### Selenium-doped crystals: which one has the wanted change in volume per atom

Among 10 selenium-doped crystals, one with a change in volume per atom of 3.67 % is sought, within 0.20 %. The candidates are calculated one by one with PBEsol in the unnamed code.

Earlier calculations give the distance to the site's neighbours for every candidate. They are listed here.

| candidate | crystal structure | defect | mean distance to neighbours (Å) |
|---|---|---|---|
| AlN | wurtzite | Se-doped, cell of 48 atoms | 2.3284 |
| HfN | NiAs type | Se-doped, cell of 48 atoms | 2.4714 |
| RuO2 | P4_2/mnm | Se-doped, cell of 24 atoms | 2.2365 |
| LaBr3 | P6_3/m | Se-doped, cell of 24 atoms | 3.4067 |
| AlP | zinc blende | Se-doped, cell of 54 atoms | 2.5267 |
| Ga7InP8 | I-4m2 | Se-doped, cell of 32 atoms | 2.5488 |
| NbN | NiAs type | Se-doped, cell of 36 atoms | 2.4017 |
| Nb3Te | Pm-3n | Se-doped, cell of 32 atoms | 2.8786 |
| AlGaInSb3 | Cm | Se-doped, cell of 36 atoms | 2.6860 |
| SiO2 | P3_221 | Se-doped, cell of 27 atoms | 1.8378 |

For selenium-doped crystals, earlier data link distance to the site's neighbours and change in volume per atom in opposite directions. A larger distance to the site's neighbours mostly comes with a smaller change in volume per atom. The search follows this link. For Se-doped Nb3Te, the first candidate, the change in volume per atom is -0.96 %. This is too low. So a crystal with a smaller distance to the site's neighbours is next: Se-doped SiO2, with 1.8378 Å. It gives 4.38 %. The value exceeds the target. The search moves to a larger distance to the site's neighbours. Se-doped AlN has 2.3284 Å and gives 3.92 %. From a straight line through the last two results, the distance to the site's neighbours should be about 2.5950 Å. Se-doped Ga7InP8, with 2.5488 Å, is the nearest one left. It gives 1.47 %. A straight line through the last two results puts the target at a distance to the site's neighbours of about 2.3509 Å. Of the crystals left, Se-doped NbN comes nearest, with 2.4017 Å. It gives 3.77 %. This matches the target of 3.67 % within the tolerance. The search ends with this crystal.